**Screening sodium-doped crystals that contain oxygen for a target change in volume per atom**

We search 10 sodium-doped crystals that contain oxygen for a change in volume per atom of 2.104 %, allowing 0.200 %. The candidates are calculated one after another with PBEsol, using VASP 6.6.1. The distance to the site's neighbours of the candidates, from earlier calculations, is as follows.

```
candidate  crystal structure                      defect  mean distance to neighbours (Å)
Ba5SrO6                 C2/m  Na-doped, cell of 24 atoms                           2.7854
Ba2TaGaO6              Fm-3m  Na-doped, cell of 40 atoms                           2.8405
KBrO4                 I4_1/a  Na-doped, cell of 24 atoms                           2.7450
BaO2                  I4/mmm  Na-doped, cell of 24 atoms                           2.7069
K3TaO8                 I-42m  Na-doped, cell of 24 atoms                           2.6954
Si2N2O                Cmc2_1  Na-doped, cell of 30 atoms                           2.3342
KNbO3                    R3m  Na-doped, cell of 35 atoms                           2.8189
MgSnO3                   R-3  Na-doped, cell of 40 atoms                           2.2875
LiTaGeO5                C2/c  Na-doped, cell of 32 atoms                           2.2223
LiNbO2              P6_3/mmc  Na-doped, cell of 32 atoms                           2.2015
```

Among sodium-doped crystals that contain oxygen, a larger distance to the site's neighbours mostly goes with a smaller change in volume per atom, according to earlier results. We use this to choose the next candidate.

1. The first candidate is Na-doped BaO2, with a change in volume per atom of -0.930 %.
2. Since the value is too low, we choose Na-doped Si2N2O, whose distance to the site's neighbours is smaller, at 2.3342 Å. Its result is 1.471 %.
3. From a straight line through the two latest results, we expect the target near a distance to the site's neighbours of 2.2359 Å. The nearest remaining candidate is Na-doped LiTaGeO5, with 2.2223 Å, which gives 2.199 %.

Since this result lies within the tolerance, this crystal is the one sought.